**Adjusting the thickness of a film with (11-20) faces to reach a target electron affinity in ZnCdO2 (R3m)**

At which thickness of a film with (11-20) faces does the electron affinity of ZnCdO2 (R3m) reach 4.34 eV, within 0.02 eV? To answer this I ran calculations with PBEsol in SIESTA. Please keep in mind that the runs are restricted to 5, 6.7, 8.4 and 10.1 Å.

The first run, at 6.7 Å, gave 4.69 eV. Since the value was too high and the direction was not yet known, I made a second run at 8.4 Å, obtaining 4.71 eV. The direction was wrong. A run on the other side, at 5 Å, gave 4.35 eV. With this result the target is met within the tolerance, after three runs.